**Finding the biaxial strain in the (0001) plane that gives In2AsP (R3m) the wanted maximum zone-centre phonon frequency without LO shift**

The question here is at which biaxial strain in the (0001) plane the maximum zone-centre phonon frequency without LO shift of In2AsP (R3m) reaches 319.88 cm⁻¹, within 0.50 cm⁻¹. We answer it with GFN1-xTB calculations in tblite 0.8.0. The available settings are -2, -1, 0, +1 and +2 %, and no others can be run.

Starting at 0 %, we get 326.33 cm⁻¹. That is too high, and from one run we cannot tell which way to go, so the second run is at +1 %. It gives 321.12 cm⁻¹.

Right direction, but still short of the target. We continue to +2 % and get 318.39 cm⁻¹. So the target of 319.88 cm⁻¹ is bracketed by two neighbouring settings, +1 % and +2 %, without either being close enough. The closest result is 321.12 cm⁻¹, for +1 %. A linear estimate between the two puts the crossing at about +1.5 %.

Below is the complete run log for this search, in the order the runs were made.

```
strain (%)  max. phonon at Γ, no LO shift (cm⁻¹)
0                                         326.33
1                                         321.12
2                                         318.39
```